Selection of a crystal with a given electron affinity from films that contain arsenic

Sought is a crystal among 13 films that contain arsenic whose electron affinity is 3.86 eV (within 0.05 eV). Candidates are calculated one after the other with r2SCAN+rVV10, using VASP. All structures had been relaxed beforehand, with PBE.

The band gap of each candidate, known from earlier calculations, is listed in the table below.

| candidate | crystal structure | film | band gap (eV) |
|---|---|---|---|
| Al4SbAsP2(010) | Cm | 10.1 Å | 0.9 |
| Al3GaSb3As(11-20) | R3m | 4.3 Å | 1.7 |
| B2AsN(010) | C2/m | 5.2 Å | 0.4 |
| Al4InAs2P3(11-20) | R3m | 4.0 Å | 2.4 |
| Al5As2N3(100) | I-4m2 | 7.1 Å | 0.2 |
| CaZn2As2(10-11) | P-3m1 | 9.7 Å | 1.1 |
| B7As2P5(110) | – | 11 Å, As at the surface | 0.6 |
| ZnSnAs2(11-20) | P3m1 | 8.4 Å | 0.7 |
| AlAs(110) | zinc blende | 6.1 Å | 0.6 |
| AlGaAsN(11-20) | R3m | 5.3 Å | 0.8 |
| Ga3SbAs2(010) | Imm2 | 18.8 Å | 0.6 |
| Ga5Sb3As2(11-20) | R3m | 8.5 Å | 0.9 |
| AlGa2Sb2As(010) | Imm2 | 8.6 Å | 1.0 |

For films that contain arsenic, earlier results indicate that the electron affinity is mostly smaller when the band gap is larger. This trend was applied when selecting candidates. B2AsN(010) is calculated first, and its electron affinity comes out as 5.09 eV. The result is above the target. Al3GaSb3As(11-20), whose band gap is larger (1.7 eV), is calculated next, and 3.69 eV is obtained. The result is below the target. CaZn2As2(10-11), whose band gap is smaller (1.1 eV), is calculated next, and 3.88 eV is obtained. The search is complete at this point. The crystal sought is this one, found after three runs.